Target: a band gap of 1.685 eV, within 0.005 eV, for WS2 (single layer). Setting varied: share of W replaced by Mo. Method: PBE in GPAW. Only the settings 0, 25, 50, 75 and 100 % can be computed.

A first calculation at 50 % returns 1.701 eV.

One run cannot show the direction for a value above the target. A run at 0 % is added and gives 1.816 eV.

That moved away from the target, so the search turns to 75 % on the other side, which gives 1.674 eV.

The search ends without a match. The neighbouring settings 50 % and 75 % give results on either side of 1.685 eV, both outside the tolerance. 75 % comes closest, with 1.674 eV. Linear interpolation puts the target at about 65 %.